A search through crystals that contain calcium for a wanted elastic constant C44

In this section I try to find which of 14 crystals that contain calcium has an elastic constant C44 of 39.1 GPa to within 2.0 GPa, calculating the elastic constant C44 of one candidate after another with MACE-MPA-0 in MACE 0.3.16.

From earlier calculations, the mean nearest-neighbour distance is available for every candidate, as shown in the following table.

```
candidate,mean nearest-neighbour distance (Å)
CaGeBP (P4/nmm),2.2328
CaLiPb2 (F-43m),3.3520
CaHfAl2O6 (P4/mmm),1.9807
SrCaVO4 (I4mm),2.0783
SrCaNb2O6 (Fm-3m),2.1972
SrCaSb4O12 (P-31m),2.0728
CaZn2SbAs (P3m1),2.7170
Ca2LiTl (Heusler),3.3480
CaCu2GeSe4 (I-4),2.4926
Ba4CaO5 (I4/m),2.5917
BaCaNb2O6 (P4/mmm),2.1989
K2Ca2BiAs (P4mm),3.1932
BaSr2CaSb2O (I4mm),2.8284
CaAlCd (P-62m),2.9729
```

For crystals that contain calcium, earlier results indicate that a larger mean nearest-neighbour distance usually goes together with a lower elastic constant C44. This helped in deciding which candidate to try.

I started with CaZn2SbAs, and its elastic constant C44 comes out as 15.8 GPa. This is too low, so the next candidate should have a smaller mean nearest-neighbour distance: BaCaNb2O6, with a mean nearest-neighbour distance of 2.1989 Å, which gives 38.7 GPa. This is close enough to the target of 39.1 GPa, so this crystal is the one that was sought, found after two runs.